This search finds the biaxial strain in the (010) plane that brings the mean nearest-neighbour distance of ZrSnO4 (Cmmm) to 2.087 Å, with a tolerance of 0.003 Å. All runs were done with MACE-MPA-0 in MACE. Only the settings -3, -2, -1 and 0 % can be used here, so any value in between has to be judged from these runs.

At 0 %, the result is 2.105 Å.

At this point the result is too high. It is known that stretching a crystal usually moves its atoms apart. Following that, the next run uses -1 %, and the value there is 2.087 Å. That result is close enough to the target, and the search ends.